Which strain along [0001] under uniaxial stress gives Hf2CN (R-3m) a density of 13.02 g/cm³, within 0.01 g/cm³? We find out by calculation with CHGNet 0.3.0 in the chgnet package. Only the settings 0, +1, +2 and +3 % are open to us.

We begin at +1 %. The result is 13.09 g/cm³. So far the value is too high. We know that stretching a crystal usually lowers its density. The search therefore moves to +2 %. The result is 13.05 g/cm³.

A linear estimate from the last two runs points to about +2.8 %. The closest setting we can use is +3 %. The result there is 13.02 g/cm³. That result is close enough to the target of 13.02 g/cm³. The search stops here.